### Searching crystals that contain aluminium for a target effective hole mass

Which of 9 crystals that contain aluminium has an effective hole mass of 0.6 mₑ, within 0.1 mₑ? I calculate the effective hole mass with PBEsol in VASP, one candidate at a time.

For each candidate, the band gap is available from earlier calculations:

```
candidate,structure,band gap (eV)
Al5B2As7,R3m,0.4
Al2CO,I-42d,1.8
SrAl2SnO6,I-42m,0.9
Na3Al2AgB2S8,C2,2.5
SrAlGeH,P3m1,0.5
AlHO2,Pnma,5.9
Lu3Al4InO12,R3,3.2
Al2GaIn3As6,P-4m2,0.4
Sc4AlGa3N8,Cm,0.7
```

My choice was guided by earlier results for crystals that contain aluminium. In these, a larger band gap mostly comes with a larger effective hole mass. Starting with Lu3Al4InO12, I obtain an effective hole mass of 2.0 mₑ. Since the value is above the target, I choose Al5B2As7, whose band gap is smaller at 0.4 eV. Its result is 0.2 mₑ. A linear estimate from the last two results points to a band gap near 1.0 eV. The closest remaining candidate is SrAl2SnO6, at 0.9 eV, which gives 1.2 mₑ. That is too high, so I take a crystal with a smaller band gap next: SrAlGeH, with 0.5 eV. It gives 0.7 mₑ. This is the crystal I was looking for.